Problem: for Li2NbOsS6 (R-3), which pressure brings the lattice parameter a to 6.046 Å within 0.010 Å? Each trial is a SevenNet-l3i5 calculation in SevenNet. We may compute the crystal at 0, 2, 4, 6 and 8 GPa and at no other setting.

The first run, at 0 GPa, gives 6.119 Å. With the value too high and given that pressure usually shortens the lattice parameters, the search moves to 4 GPa. Result: 5.988 Å. By a straight line through the last two runs, the target lies at about 2.2 GPa. Running 2 GPa, the closest available, yields 6.052 Å. This is within the tolerance, and the search stops here, after three runs.